### Tuning the density of Ba2TiSnO6 (Fm-3m) by adjusting the strain along [110] under uniaxial stress

For Ba2TiSnO6 (Fm-3m), the aim is a density of 6.71 g/cm³ within 0.01 g/cm³. The strain along [110] under uniaxial stress is varied, and each setting is calculated with rigid-ion Morse in LAMMPS 22 Jul 2025. The available settings for this search are -4.5, -3, -1.5 and 0 %, so the answer has to be taken from these alone.

The initial setting is 0 %, and it gives 6.66 g/cm³. With the value too low, the choice of the next setting follows from the fact that stretching a crystal usually lowers its density. Accordingly, -1.5 % is tried next, and it yields 6.71 g/cm³. The search is therefore complete after two runs.